## Searching sheets that contain indium for a given band gap

Which of these 12 sheets that contain indium has a band gap of 1.40 eV, within 0.07 eV? We find out by calculating one candidate after another with PBE+D3(BJ) in the unnamed plane-wave code. Here is the mean nearest-neighbour distance of each candidate, known from earlier calculations:

```
candidate              form  mean nearest-neighbour distance (Å)
In2BiSb            2 layers                                3.046
In6TeSe2S3     single layer                                2.618
Ga4In2SeS5         2 layers                                2.405
InTe               2 layers                                2.824
InBi4SbTe9         2 layers                                3.038
AlGa2In3Se3S3      3 layers                                2.490
GaIn3Se3S          3 layers                                2.542
Ga3In3TeSe5    single layer                                2.540
In3TeSeS           2 layers                                2.644
InBiTe3        single layer                                2.986
In6Se5S            2 layers                                2.630
GaInSeS        single layer                                2.508
```

For sheets that contain indium, earlier results point one way: a larger mean nearest-neighbour distance mostly comes with a smaller band gap. The choice of candidate follows this.

We start with In6TeSe2S3, which gives 1.56 eV.

The result is above the target, so we move to a larger mean nearest-neighbour distance. In3TeSeS has 2.644 Å and gives 0.95 eV.

Too low. So next a crystal with a smaller mean nearest-neighbour distance: In6Se5S, whose mean nearest-neighbour distance is 2.630 Å. It gives 1.08 eV.

After three runs, the search ends without a match. The rule behind the search, together with the results, puts the mean nearest-neighbour distance of the wanted crystal between 2.618 Å and 2.630 Å, and no candidate we have not yet tried lies in that interval. The nearest result was for In6TeSe2S3, with 1.56 eV.